Reaching a target band gap in Sc2Ge2Te5 (P-3m1) by adjusting the pressure

Which pressure gives Sc2Ge2Te5 (P-3m1) a band gap of 0.296 eV, within 0.020 eV? Calculations with PBE, carried out in ABINIT, settle this. The crystal structures were relaxed beforehand with rev-vdW-DF2. Calculations are available only at 0, 2, 4 and 6 GPa.

Starting at 0 GPa, the calculation returns 0.615 eV.

The first run used an extreme setting, and its value was too high. Only settings on one side therefore remain. The next run uses 2 GPa. It gives 0.438 eV.

A linear estimate based on the two most recent runs gives about 3.6 GPa. The nearest setting available is 4 GPa, and the result there is 0.291 eV.

This meets the target of 0.296 eV within the tolerance. Three runs were needed in total.